## Which of the crystals that contain calcium has the maximum zone-centre phonon frequency without LO shift we are after?

The task is to find, among 11 crystals that contain calcium, a crystal whose maximum zone-centre phonon frequency without LO shift is 198.3 cm⁻¹ within 10.0 cm⁻¹. We use r2SCAN+D4 in the unnamed plane-wave code and calculate one candidate after the other. For each candidate, the volume per atom is known from earlier calculations, as shown in the table.

\begin{tabular}{lrr}
\hline
candidate & structure & volume per atom (Å³) \\
\hline
Ca2MgO3 & P-3m1 & 12.16 \\
CaBr2 & Pnnm & 32.45 \\
CaF2 & Pnnm & 15.74 \\
Ca2CdO3 & P-3m1 & 13.37 \\
SrCa2O3 & Immm & 15.69 \\
Ca2SiO4 & I4/mmm & 10.50 \\
CaI2 & Pnnm & 40.95 \\
CaCl2 & Pnnm & 27.62 \\
Ca2ZnO3 & P-3m1 & 12.16 \\
CaO & rock salt & 13.69 \\
CaF2 & fluorite & 13.33 \\
\hline
\end{tabular}

Earlier results tell us something useful here: among crystals that contain calcium, the maximum zone-centre phonon frequency without LO shift is mostly lower when the volume per atom is larger. The choice of candidates follows this trend.

1. The first candidate is CaF2 (fluorite), and its maximum zone-centre phonon frequency without LO shift comes out as 331.1 cm⁻¹.
2. The result is above the target. We therefore pick a crystal with a larger volume per atom, CaF2 (Pnnm) (15.74 Å³), and get 439.2 cm⁻¹.
3. CaF2 (Pnnm) does not follow the rule of thumb and moves us away from the target. The volume per atom is only a rough guide, so we carry on. We need a lower result, which points to a larger volume per atom. CaBr2, with 32.45 Å³, gives 214.0 cm⁻¹.
4. Too high. Next is CaI2, whose volume per atom is larger, at 40.95 Å³. Its result is 194.3 cm⁻¹.

That is close enough to the target of 198.3 cm⁻¹, so the search ends with this crystal after four runs.